My question here is simple: what biaxial strain in the (111) plane brings the volume per atom of HgSe (zinc blende) to 29.3 Å³, give or take 0.1 Å³? To find out, I ran PBEsol calculations in VASP 6.6.1. The settings available to me were limited to -2.4, -1.2, 0 and +1.2 %.

I started at 0 % and got 29.0 Å³.

So far the value was too low. It is well established that stretching a crystal usually gives it more volume, so the next setting to try was +1.2 %, and it gave 29.4 Å³. That is close enough to the target of 29.3 Å³, so the search ends after two runs.